Finding the pressure at which CeCu2Si2 (I4/mmm) attains a chosen minimum optical phonon frequency

I sought the pressure at which the minimum optical phonon frequency of CeCu2Si2 (I4/mmm) reaches 91.5 cm⁻¹ within 0.7 cm⁻¹, using PBEsol calculations in VASP. Calculations can be carried out only at the following settings: 0, 4, 8 and 12 GPa.

The initial calculation at 0 GPa resulted in 86.5 cm⁻¹.

My first run, at an end of the range of settings, fell short of the target. With every remaining setting on one side of it, I continued with 8 GPa and obtained 97.1 cm⁻¹.

A linear estimate from the last two runs places the target near 3.8 GPa. I therefore ran at 4 GPa, the closest setting available, and obtained 91.3 cm⁻¹.

This is close enough to 91.5 cm⁻¹ to fall within the tolerance, so no further runs were needed.